Objective: find the uniaxial strain along z at which the volume per atom of InSb (zinc blende) reaches 35.77 Å³ within 0.05 Å³. Each run is an r2SCAN calculation in the unnamed plane-wave code. Runs are available only at the following settings: 0, +0.5, +1, +1.5, +2, +2.5 and +3 %.

The initial calculation at 0 % yields 35.23 Å³. As stretching a crystal usually gives it more volume, a value that is too low indicates on which side to continue. The next run uses +1 % and yields 35.58 Å³. Assuming a linear dependence between the last two runs gives +1.54 %. The closest setting available, +1.5 %, yields 35.75 Å³. The result agrees with the target of 35.77 Å³ within the tolerance. The search is complete after three runs.